# Identifying one of the crystals of three elements with a specified maximum zone-centre phonon frequency without LO shift

Of 12 crystals of three elements, the one whose maximum zone-centre phonon frequency without LO shift equals 179 cm⁻¹ to within 30 cm⁻¹ is to be identified. Calculations are done singly, with optB88-vdW using CP2K.

From previous calculations, the following values of the mean nearest-neighbour distance are known for the candidates.

```
candidate  structure  mean nearest-neighbour distance (Å)
LaTlTe2         R-3m                               3.3230
HfSiO4          Cmmm                               1.8567
WMoS4          P-6m2                               2.4228
SiGeO4          Cmmm                               1.8235
LiCuH2        P4/mmm                               1.9238
Zr3SeS5           R3                               2.5810
GaInS2        P6_3mc                               2.4692
GeTeSe          P3m1                               2.8525
LiAgCl2          R3m                               2.4193
Li2AlAg        F-43m                               2.7435
Li2AlPt        F-43m                               2.6242
CdSiN2          P3m1                               1.8448
```

Earlier results for crystals of three elements show that those with a larger mean nearest-neighbour distance mostly have a lower maximum zone-centre phonon frequency without LO shift. This trend guides the choice of candidates here.

First, Zr3SeS5 was calculated, giving 317 cm⁻¹.

As the value is too high, the search moved to a larger mean nearest-neighbour distance, choosing GeTeSe (2.8525 Å). The calculation gave 163 cm⁻¹.

With a result of 163 cm⁻¹, GeTeSe lies within the tolerance. In total, two runs were needed.